### The electron affinity of sheets that contain selenium: a screening study

Which of 14 sheets that contain selenium has an electron affinity of 5.42 eV, within 0.06 eV? We calculate the electron affinity with rev-vdW-DF2 in Quantum ESPRESSO, one candidate at a time. Earlier calculations provide the band gap of all candidates, listed here.

| candidate | form | band gap (eV) |
|---|---|---|
| ZrSeS | 4 layers | 0.55 |
| Ge3SnSe4 | 2 layers | 0.93 |
| Ge2Sb2Se5 | single layer | 0.62 |
| ZrSe2 | 2 layers | 0.34 |
| GeSnTeSe | 4 layers | 0.62 |
| PtSeS | 3 layers | 0.33 |
| Sn3Se2S4 | single layer | 0.90 |
| W2SeS3 | 4 layers | 1.00 |
| Sb4Te5Se | single layer | 0.62 |
| AlIn2Se3 | single layer | 1.85 |
| MoSe2 | parallel, Se over a hollow | 1.23 |
| BiSbTeSe2 | single layer | 0.90 |
| ZrSn2Se6 | 2 layers | 0.18 |
| Sc2Ge2Se5 | 2 layers | 0.89 |

We can use a trend from earlier results for sheets that contain selenium: those with a larger band gap mostly show a smaller electron affinity.

1. The search begins with Ge3SnSe4, for which the electron affinity is 3.92 eV.
2. Because the last result is too low, the next choice is ZrSn2Se6, a crystal with a smaller band gap (0.18 eV). It gives 5.84 eV.
3. From a straight line through the two most recent results, the target corresponds to a band gap of about 0.34 eV. The closest remaining crystal is ZrSe2 (0.34 eV), with a result of 5.39 eV.

That is within the tolerance, so the search ends with this crystal.